Which biaxial strain in the (100) plane gives Co4Pd (I4/mmm) an in-plane stress of 5.1 GPa, within 0.6 GPa? Runs with MEAM in LAMMPS settle it. Runs are possible only at the following settings: -1.5, -0.75, +0.75 and +1.5 %.

The first run, at +0.75 %, gives 2.8 GPa.

The value so far is too low. Since more stretching needs more tensile stress, the next setting is +1.5 %. It gives 5.5 GPa. This meets the target of 5.1 GPa within the tolerance, and the search ends after two runs.